### Matching a target formation energy within crystals that contain mercury

Which of 11 crystals that contain mercury comes to a formation energy of −1.905 eV/atom, give or take 0.070 eV/atom? To find out, PBEsol calculations in Quantum ESPRESSO are run for one candidate at a time. For each candidate the mean nearest-neighbour distance is already known from earlier calculations, and these values are collected in the following table.

| candidate | mean nearest-neighbour distance (Å) |
|---|---|
| Zn5Hg2TeS6 (R3m) | 2.3775 |
| Mn2Ni4HgSi (R-3m) | 2.3801 |
| K2Hg3Sn2S8 (C2) | 2.4925 |
| HgCdTe2 (R-3m) | 2.9967 |
| HgCdTe2 (P6_3mc) | 2.8183 |
| Cd2HgSeS2 (I-4m2) | 2.5528 |
| HgPbTeSe (Pmm2) | 2.7855 |
| La2HgSnO6 (P4/mmm) | 2.1981 |
| Hg4TeSe2S (Pm) | 2.6180 |
| Mg4Hg2Te4SeS (C2) | 2.6548 |
| ScGaHgO4 (R3m) | 2.0047 |

For crystals that contain mercury, earlier calculations indicate that where the mean nearest-neighbour distance is larger, the formation energy is mostly higher as well. This trend steers the search.

1. Starting with Hg4TeSe2S, the calculation gives −0.148 eV/atom.
2. To bring the result down, a crystal with a smaller mean nearest-neighbour distance is needed, and ScGaHgO4, with a mean nearest-neighbour distance of 2.0047 Å, gives −2.021 eV/atom.
3. As the result is too low, the search moves to a larger mean nearest-neighbour distance and takes La2HgSnO6 (2.1981 Å), which comes out at −1.888 eV/atom.

The value is close enough to the target of −1.905 eV/atom, so the search ends with this crystal.